Tuning the volume per atom of GeSn2C (R3m) by strain along [1-100] under uniaxial stress

At which strain along [1-100] under uniaxial stress does the volume per atom of GeSn2C (R3m) come to 22.305 Å³, within 0.010 Å³? I settle this with MACE-MPA-0 calculations in MACE. I can run the calculations only at the following settings: -1, 0, +1 and +2 %.

I begin with a run at 0 % and obtain 22.234 Å³. The result so far is too low. Since stretching a crystal usually gives it more volume, I move to +1 %, which gives 22.311 Å³. The result lies within the tolerance. I end the search after two runs.